## Screening crystals of space group Pmm2 that contain tin for a target formation energy

This search identifies, among 10 crystals of space group Pmm2 that contain tin, a crystal whose formation energy equals −0.4839 eV/atom within 0.0800 eV/atom, calculating one candidate at a time (LDA, VASP).

The table gives the known mean atomic mass of every candidate.

```
candidate	mean atomic mass (u)
TiSnTeO2	65.23
Ge7Sn	78.39
Si4Ge3Sn	56.12
ZnHg3Pt3Sn	171.39
Si3Sn4C	71.39
TiSnSO2	46.13
CoAg5Sn2	104.46
Li3ZnPt3Sn	98.77
NaLaSn2O6	49.53
TiSnSeO2	55.51
```

Earlier results for crystals of space group Pmm2 that contain tin show that a higher mean atomic mass mostly goes with a higher formation energy, which guides the choice.

First, TiSnSeO2 is calculated: −1.8210 eV/atom. The result falls short of the target. Next is CoAg5Sn2, with a higher mean atomic mass of 104.46 u, which yields 0.0809 eV/atom. A linear estimate places the target near a mean atomic mass of 89.92 u. The closest remaining candidate, Li3ZnPt3Sn at 98.77 u, yields −0.4928 eV/atom. This crystal fulfils the requirement, and the search is complete after three runs.